## Finding a crystal with a chosen volume per atom among crystals of space group Pmmm

Which crystal should we pick? The candidates are 9 crystals of space group Pmmm. The goal is a volume per atom of 23.9 Å³, within 1.0 Å³. We compute the volume per atom of each candidate separately, with PBE in the unnamed code.

To guide the choice, we use the mean atomic mass. It is known for all candidates, as listed below.

```
candidate  mean atomic mass (u)
ScBSbP3                      45
SrSb2H                       83
SnCl                         77
TiSi2                        35
BeH                           5
ZrTi5C6                      34
S                            32
I                           127
Hf2Al3B                      75
```

Among crystals of space group Pmmm, a higher mean atomic mass mostly goes with a larger volume per atom. This guides our choice. The first candidate is I. Its volume per atom comes out at 55.8 Å³. Above the target, so the next candidate should have a lower mean atomic mass. TiSi2, at 35 u, gives 17.1 Å³. A linear estimate gives a mean atomic mass of about 51 u. We choose ScBSbP3, whose mean atomic mass of 45 u is the closest remaining. The calculation gives 26.7 Å³. So far, nothing fits. Our rule, applied to the results, narrows the mean atomic mass to the range from 35 u to 45 u. We have no untried crystal in that range. The best we found was ScBSbP3, at 26.7 Å³.